The question is which of 9 crystals of space group P3m1 has a minimum direct gap of 1.28 eV, within 0.07 eV. It is answered by calculating the minimum direct gap of the candidates one by one, with WC in FLEUR MaX-R8.1. The crystal structures used here had been relaxed beforehand with a different method, PBE.

Before the search is started, the mean atomic mass is known for every candidate, as shown below.

| candidate | mean atomic mass (u) |
|---|---|
| ZnBeTeSe | 70.24 |
| CaGaSnH | 57.38 |
| MgSiN2 | 20.10 |
| LaLuY2O6 | 58.77 |
| Al2GaP3 | 36.10 |
| Na2CuBr2Cl | 50.80 |
| YAlN2 | 35.98 |
| Al2GaSb3 | 81.49 |
| Al2GaAs3 | 58.08 |

From earlier results it is known that, for crystals of space group P3m1, the minimum direct gap is mostly smaller when the mean atomic mass is higher. This rule, which is limited to crystals of space group P3m1, is followed here.

To begin with, the minimum direct gap of Al2GaAs3 is calculated. It is 0.83 eV.

A lower mean atomic mass should bring the value up, so Na2CuBr2Cl is chosen, with 50.80 u. Its result is 1.29 eV.

This crystal is therefore the one that was looked for, and the search is complete.